Wanted is the biaxial strain in the (001) plane at which the strain normal to the plane of Ti3VSi2Ge2 (Pmmm) comes to −1.3 %, give or take 0.2 %. The answer comes from calculations with PBE in the unnamed plane-wave code. Results can be obtained at -1.6, -0.8, +0.8 and +1.6 % only.

The search begins at +0.8 %, which gives −0.8 %. So far the value is too high. It is known that a crystal that is stretched in a plane usually gets thinner across it. This points to +1.6 % as the next setting. The result is −1.6 %. No setting meets the target. The target −1.3 % falls between the results for +0.8 % and +1.6 %, which are neighbours. Both miss the tolerance. The nearer one is +1.6 %, at −1.6 %. Linear interpolation gives about +1.30 %.